For CoCuSn2 (P-3m1), the share of Co replaced by Zn giving a density of states near the Fermi level of 0.637 states/eV per atom, within 0.005 states/eV per atom, was sought. The runs used PBEsol in GPAW. All crystals were taken in structures that had already been relaxed with r2SCAN. Runs were available for 0, 11.11, 16.67 and 25 %, and only for these.

A first run was made at 25 %. It gave 0.577 states/eV per atom. With the first run at the end of the range and its value too low, only one direction was left to search. The run at 11.11 % followed and returned 0.639 states/eV per atom. The search ended here, since the result was within the tolerance.